Exercise: adjusting the share of Nb replaced by Ta to set the mean nearest-neighbour distance of KNbS3 (R3m)

For KNbS3 (R3m), which share of Nb replaced by Ta gives a mean nearest-neighbour distance of 2.5053 Å, to within 0.0010 Å? Calculations with PBEsol, run in VASP 6.6.1, will tell us. The set of available settings is limited to 0, 25, 50, 75 and 100 %.

The first calculation is made at 25 % and gives 2.4972 Å. This lies below the target, and one point alone does not tell us which way to move. At 50 % we obtain 2.4998 Å.

The last step went in the right direction but not far enough, so the next run is at 75 %. It gives 2.5031 Å. A straight line through the last two runs reaches the target at about 92 %. The nearest available setting is 100 %, which gives 2.5084 Å. Between 75 % and 100 % the result passes through 2.5053 Å, but neither setting gives a value within the tolerance. The nearer one is 75 %, with 2.5031 Å. On a straight line between the two results, the target would sit at approximately 85 %.